Crystals of space group P-4m2 that contain germanium: selection of a crystal with a given mean nearest-neighbour distance

The aim is to identify which of 13 crystals of space group P-4m2 that contain germanium has a mean nearest-neighbour distance of 2.4205 Å, within 0.0400 Å. The mean nearest-neighbour distance is calculated for one candidate at a time with SevenNet-l3i5 in SevenNet.

The table below lists the candidates together with their mean atomic mass, which is available beforehand.

| candidate | mean atomic mass (u) |
|---|---|
| CdGeP2 | 62 |
| SiGe2Sn | 73 |
| NiPd2IrGe2 | 102 |
| SiGeSn2 | 85 |
| SiGe3 | 61 |
| GePb2C | 125 |
| Mn4Ru2SiGe | 65 |
| Hf4Si2GeSnO16 | 51 |
| Na2Ge2Br3Cl3 | 54 |
| Ge3Pb | 106 |
| Hf4SiGeSn2O16 | 55 |
| Si2GeC | 35 |
| Ca2MgGe2Pb | 76 |

Among crystals of space group P-4m2 that contain germanium, a higher mean atomic mass has mostly been found together with a larger mean nearest-neighbour distance in earlier results, and the search is guided accordingly. Starting with Ge3Pb, a value of 2.5789 Å was obtained. To bring the value down, the search moved to a lower mean atomic mass: SiGeSn2, with 85 u, gave 2.6187 Å. This step, with SiGeSn2, went the wrong way despite the rule of thumb, and the mean atomic mass alone clearly does not settle the matter. The search is continued. Since the value was above the target, SiGe2Sn was tried next, with a lower mean atomic mass of 73 u. The result was 2.4916 Å. A straight line through the last two results put the target at a mean atomic mass of about 66 u. Of the remaining candidates, Mn4Ru2SiGe came nearest (65 u) and gave 2.5211 Å. The value obtained for Mn4Ru2SiGe runs counter to the rule of thumb, indicating that the mean atomic mass is not all that matters. The search is therefore continued. As the last result is too high, Hf4SiGeSn2O16, with a lower mean atomic mass (55 u), was calculated next and gave 1.8798 Å. A linear estimate from the last two points places the target near a mean atomic mass of 63 u. The closest remaining candidate is CdGeP2, at 62 u, which yielded 2.4250 Å. The target of 2.4205 Å is thereby met within the tolerance, and this crystal is identified as the one sought.